For TaNbAsP (Imm2), which biaxial strain in the (001) plane gives a density of 9.382 g/cm³ within 0.010 g/cm³? Calculations with PBE in GPAW decide. The admissible settings are -1.5, -0.75, 0, +0.75 and +1.5 %, and no others.

At +0.75 %, the first run gives 9.306 g/cm³. The value so far is too low. Since stretching a crystal usually lowers its density, the next setting is 0 %, on the side this indicates. It gives 9.381 g/cm³. The target is 9.382 g/cm³, and this result is within the tolerance. Total: two runs.